### Effective hole mass across crystals that contain tin

The question is which of 15 crystals that contain tin has an effective hole mass of 1.30 mₑ, within 0.09 mₑ. I calculated the effective hole mass for one candidate at a time, with mBJ in VASP. I took structures that had already been relaxed with PBEsol.

From earlier calculations we have the minimum direct gap for each candidate:

| candidate | structure | minimum direct gap (eV) |
|---|---|---|
| LiSnNO | Pca2_1 | 2.858 |
| HfSiGeSnO8 | I-4m2 | 4.623 |
| SiGeSn2O8 | Pmmm | 2.894 |
| Mg2SiSnO6 | R3 | 5.440 |
| TiSnPb2O6 | Imm2 | 2.966 |
| SnSO | P2_13 | 1.012 |
| TiSi2SnO8 | I-4m2 | 3.866 |
| SiGe2SnO8 | C2 | 5.131 |
| Si2SnPbO8 | Imm2 | 2.468 |
| Sn4SeS7 | R3m | 1.714 |
| MgCdSn2O4 | Pm | 1.774 |
| Ba2ZrSnO6 | P4/mmm | 3.829 |
| Mg2TiSnO6 | R3 | 4.437 |
| Si2SnC3 | I-4m2 | 2.557 |
| Zr2NiPtSn2 | R3m | 1.114 |

The choice was guided by earlier results for crystals that contain tin. In those, a larger minimum direct gap mostly came with a larger effective hole mass. The search began with Mg2SiSnO6. That gives 2.61 mₑ. Too high, so I picked Ba2ZrSnO6, whose minimum direct gap is smaller at 3.829 eV. Its result is 1.80 mₑ. Joining the last two results with a straight line, the target falls at a minimum direct gap of about 2.835 eV. Of the remaining crystals, LiSnNO is closest, at 2.858 eV. It gives 1.24 mₑ. So this is the crystal that meets 1.30 mₑ.